We want to find the biaxial strain in the (001) plane at which Co2Mo (cubic Laves) has a volume per atom of 11.99 Å³, to within 0.04 Å³, using PET-OMat-S in UPET 0.3.1. Runs are only possible at the following settings: -2.4, -1.2, 0, +1.2 and +2.4 %.

The first run, at −1.2 %, gives 11.78 Å³.

Our current value is too low. Physics points the way here: stretching a crystal usually gives it more volume. Following that, we moved to +1.2 % and obtained 12.17 Å³.

Fitting a straight line through the two most recent results gives about +0.1 %, and the nearest setting, 0 %, yields 11.97 Å³.

This meets the tolerance, and the search is finished.